# A step-by-step screen of crystals of three elements for a wanted maximum zone-centre phonon frequency without LO shift

The task is to pick out, from 10 crystals of three elements, one that has a maximum zone-centre phonon frequency without LO shift of 980.9 cm⁻¹ within 20.0 cm⁻¹. We calculate the maximum zone-centre phonon frequency without LO shift for a single candidate at a time with SevenNet-0, run in SevenNet.

The mean nearest-neighbour distance of each candidate is already known from earlier calculations, and the table below lists it.

```
candidate  structure  mean nearest-neighbour distance (Å)
Hg5Se2S3          Cm                                2.621
W3Mo2Si10       C2/m                                2.608
MoTeO6        P4/mbm                                1.923
NiRuSi4       P4/mmm                                2.393
TiSiC2            Cm                                1.937
Ni8Si7Ge          Pm                                2.299
Co3IrSi4          R3                                2.335
Zr3HfS8         Amm2                                2.584
Ni2BrN         P-6m2                                2.227
TaPO4           Cmcm                                1.638
```

Earlier work on crystals of three elements shows a trend that helps here, since a larger mean nearest-neighbour distance tends to come with a lower maximum zone-centre phonon frequency without LO shift. Following this trend, we can pick the next candidate more sensibly.

We begin with Hg5Se2S3, whose maximum zone-centre phonon frequency without LO shift comes out as 256.5 cm⁻¹.

This is too low, so we next try a crystal with a smaller mean nearest-neighbour distance: MoTeO6, whose mean nearest-neighbour distance is 1.923 Å. It gives 864.5 cm⁻¹.

The result is too low. Following our rule, we turn to TaPO4, which has a smaller mean nearest-neighbour distance of 1.638 Å, and obtain 972.2 cm⁻¹.

That is close enough to 980.9 cm⁻¹, which makes this crystal the one we wanted. We needed three runs to find it.